Search for a chosen band gap among crystals that contain oxygen

A band gap of 1.103 eV, within 0.100 eV, is sought among 10 crystals that contain oxygen. Candidates are calculated one after another with PBE in the unnamed plane-wave code. Earlier calculations give the formation energy of each candidate. The table below lists them.

\begin{tabular}{lr}
\hline
candidate & formation energy (eV/atom) \\
\hline
Mg4ZnCd2O7 (Cm) & -1.9371 \\
HfZn2SnO6 (R3) & -2.0315 \\
CaZr2PbO6 (Cmmm) & -2.8274 \\
HfTiO4 (Pmmn) & -3.1139 \\
RuO2 (rutile) & -1.0239 \\
TiIn2MoO6 (P4/mmm) & -1.7664 \\
In2MoO6 (P4\_2/mnm) & -1.6471 \\
Na3PO4 (I-42m) & -2.1464 \\
Ba2ZrMnO6 (P4/mmm) & -2.7275 \\
FeSb2O4 (P4\_2/mbc) & -1.1567 \\
\hline
\end{tabular}

Earlier results for crystals that contain oxygen show that those with a higher formation energy mostly have a smaller band gap. This trend guided the choice of candidates. The first candidate is FeSb2O4. Its band gap is 0.000 eV. This is too low. A crystal with a lower formation energy is next. This is In2MoO6, with a formation energy of -1.6471 eV/atom. It gives 0.887 eV. By a linear estimate, the target lies at a formation energy of about -1.7665 eV/atom. The nearest candidate left is TiIn2MoO6 (-1.7664 eV/atom). It gives 0.000 eV. The result for TiIn2MoO6 goes against the rule of thumb. It lies further from the target. Factors other than the formation energy matter as well. The search goes on. We are below the target, so we move to a lower formation energy and take Na3PO4 (-2.1464 eV/atom). The result is 3.820 eV. A linear estimate from the last two results gives a formation energy of about -1.8761 eV/atom. The closest remaining crystal is Mg4ZnCd2O7, at -1.9371 eV/atom. Its result is 1.135 eV. The crystal meets the condition. The search took five runs.